We seek the share of Sn replaced by Si at which Ge11Sn5 (Pm) has a formation energy of 0.0658 eV/atom, within 0.0010 eV/atom. The calculations use r2SCAN in GPAW. The available settings are 0, 40, 60, 80 and 100 %. No others can be used.

The first run is at 100 %. It gives 0.0212 eV/atom. An extreme setting was tried first. The value there is too low. Only one direction is left open. Setting 80 % is run next. It yields 0.0445 eV/atom. A straight line through the last two runs reaches the target at about 62 %. The nearest available setting is 60 %. It gives 0.0658 eV/atom. That lies within the tolerance. The search took three runs.